**Finding the pressure that gives SrTiSi2 (Pmc2_1) a chosen lattice parameter c**

We want the lattice parameter c of SrTiSi2 (Pmc2_1) at 7.17 Å, within 0.01 Å. Calculations with PBE in CP2K tell us which pressure achieves this. Here the calculation accepts only a few settings, namely 0, 2, 4 and 8 GPa.

At 8 GPa, our first run yields 7.10 Å.

The value so far is too low. Since pressure usually shortens the lattice parameters, we move to 2 GPa, which gives 7.14 Å.

The last step goes the right way but not far enough, so we move on to 0 GPa. It gives 7.17 Å.

That value lies close enough to the target, 7.17 Å, and we stop after three runs.